Suppose we want the uniaxial stress of WMo2C3 (P-6m2) to be 11.63 GPa, within 1.00 GPa. At which strain along [1-100] under uniaxial stress does this happen? We find out through calculations with PBEsol, run in GPAW 26.7.0. Only -2, -1, +1 and +2 % are available as settings for the runs, and any answer must be chosen from among them.

The first run is made at +1 % and gives a value of 5.93 GPa. Because the current value is too low, we need to push it the other way. Here a basic physical fact helps: more stretching needs more tensile stress. Following it, we choose +2 % and obtain 11.59 GPa. That result is close enough to the target, 11.63 GPa, and the search ends after two runs.